Calculations with PBEsol, performed in VASP 6.6.1, are used to determine the biaxial strain in its plane at which the electron affinity of As2Te3 (single layer) equals 4.31 eV to within 0.02 eV. Within this study, a crystal can be evaluated at -0.8, 0, +0.8 and +1.6 % only.

Starting at +1.6 %, one obtains 4.37 eV. The initial calculation was made at an extreme setting and produced a value above the target. This leaves only settings on one side, and the search proceeds to 0 %, for which the result is 4.14 eV. The target lies between the results at 0 % and +1.6 %, so the next run is made at +0.8 %, between the two. It gives 4.26 eV. The search ends without a setting that satisfies the tolerance. Between the neighbouring settings +0.8 % and +1.6 % the result passes the target of 4.31 eV, but neither is close enough. The best available is +0.8 %, at 4.26 eV. Linear interpolation places the target at about +1.16 %.